Calculations with LDA in the unnamed plane-wave code serve to determine the isotropic strain at which CsSnI3 (cubic perovskite) reaches a shortest interatomic distance of 2.958 Å, within 0.005 Å. The accessible settings are limited to -3, -2.4, -1.8, -1.2, -0.6 and 0 %, and no intermediate values can be run.

Starting at -1.2 %, the result is 2.979 Å.

Physically, stretching the lattice lengthens the bonds. The value so far being too high, the next run uses -1.8 % and produces 2.961 Å. This is within the tolerance of the target, and the search ends.